At which biaxial strain in the (001) plane does the band gap of HfSnPb2O6 (Pmm2) come to 2.191 eV, within 0.020 eV? Calculations with PBEsol in GPAW answer this. At present, the runs are limited to 0, +1.2, +2.4 and +3.6 %.

The first run, at 0 %, gives 2.311 eV. A first run at the edge of the range gave a value that was too high. Because settings remain on one side only, +1.2 % is tried next. It gives 2.295 eV.

The change went the right way and fell short, so the search continues to +2.4 %, where the result is 2.187 eV. Since this lies within the tolerance of the target, no further runs are needed.